**Tuning the volume per atom of Zn2Al3InO8 (Cm) by strain along [100] under uniaxial stress**

This search aimed to find the strain along [100] under uniaxial stress that brings the volume per atom of Zn2Al3InO8 (Cm) to 10.78 Å³, within 0.01 Å³. All runs used MACE-MPA-0 in MACE 0.3.16. Only the settings -1, 0, +1 and +2 % were available for the runs.

Starting at 0 %, we obtained 10.81 Å³. Because stretching a crystal usually gives it more volume and the last result was too high, the next setting followed directly: -1 %. Its run gave 10.76 Å³. Results for -1 % and 0 %, two neighbouring settings, enclosed the target of 10.78 Å³. Both lay outside the tolerance, so the search stopped without a match. Of the two, -1 % was closer with 10.76 Å³, and a linear estimate put the target at about -0.6 %.